Substitution energy across point defects in crystals that contain scandium

Search among 11 point defects in crystals that contain scandium for one with a substitution energy of −2.5 eV, with a tolerance of 0.4 eV. The substitution energy of each candidate is calculated in turn, with HSE06 in the unnamed plane-wave code. Changes in volume per atom for each candidate, from earlier calculations:

| candidate | crystal structure | defect | change in volume (%) |
|---|---|---|---|
| Sc2O3 | C2/m | P-doped, cell of 45 atoms | 2.984 |
| Sc2C | CdI2 type | N-doped, cell of 27 atoms | −1.420 |
| Sc6TeO12 | R-3 | Ti-doped, cell of 38 atoms | −0.094 |
| ScV2AgO7 | C2 | Mo-doped, cell of 33 atoms | 1.401 |
| CuScO2 | P6_3/mmc | Y-doped, cell of 32 atoms | 2.451 |
| ScTaO4 | P2/c | Bi-doped, cell of 24 atoms | 1.832 |
| CaSc2O4 | Cmcm | In-doped, cell of 42 atoms | −0.914 |
| ScPd6Sb | P4/mmm | As-doped, cell of 32 atoms | −0.815 |
| Sc2Ge2O7 | C2/m | Si-doped, cell of 33 atoms | −1.426 |
| Sc9ZrIn2 | P4/mmm | Y-doped, cell of 24 atoms | 1.298 |
| ScInCu | P6_3/mmc | Hf-doped, cell of 36 atoms | −0.226 |

Guiding the choice: in earlier results for point defects in crystals that contain scandium, those with a larger change in volume per atom mostly had a higher substitution energy. For In-doped CaSc2O4, the first candidate, the calculated substitution energy is 5.8 eV. Too high. Next is Si-doped Sc2Ge2O7, which has a smaller change in volume per atom (−1.426 %), giving −3.6 eV. A linear estimate from the last two results places the target near a change in volume per atom of −1.366 %. The closest remaining candidate is N-doped Sc2C (−1.420 %), which gives −2.3 eV. That matches the target within tolerance, and the search ends with this crystal.